### Finding the biaxial strain in the (001) plane that gives Ga2In2AsP3 (Pm) the minimum direct gap we want

We want the biaxial strain in the (001) plane at which the minimum direct gap of Ga2In2AsP3 (Pm) reaches 0.65 eV, within 0.01 eV, and we find it with r2SCAN calculations in VASP. Here the calculations cover -0.75, 0, +0.75 and +1.5 % and no other settings.

The first run, at +1.5 %, gives 0.57 eV.

Starting at an end of the range, we get a value that is too low. That leaves one direction to search in. 0 % comes next and gives 0.65 eV. This one lands close enough to 0.65 eV, inside the tolerance, and the search ends.